## Identifying a crystal with the required minimum direct gap from among crystals that contain aluminium

This memo sets out a search among 13 crystals that contain aluminium for a minimum direct gap of 0.733 eV within 0.100 eV, calculating one candidate at a time with PBEsol in Quantum ESPRESSO. The table below lists the volume per atom of every candidate, as obtained in earlier calculations.

```
candidate	volume per atom (Å³)
Al5GaAs6 (Pmm2)	22.9
ScAl2GaN4 (R-3m)	9.3
Y2AlGaN4 (I-4)	12.8
Cs2KAlI6 (Fm-3m)	43.6
NbAlO4 (Pnc2)	10.1
YAlO3 (R-3c)	10.1
AlGaIn2N4 (P-4m2)	13.0
AlBP2 (Pmn2_1)	15.5
Al2HgS4 (I-4)	22.1
LiAlO2 (P3m1)	10.0
Al2GaSbP2 (P3m1)	22.9
AlAuS2 (R-3m)	19.1
AlIn3N4 (Pm-3m)	11.6
```

Earlier results for crystals that contain aluminium show that those with a larger volume per atom mostly have a smaller minimum direct gap. This guides the choice of candidates.

We began with AlBP2, which gives 0.510 eV. The value falls short of the target. We therefore moved to AlGaIn2N4, whose volume per atom is smaller at 13.0 Å³, and obtained 0.676 eV. That matches the target of 0.733 eV, so this is the crystal being looked for.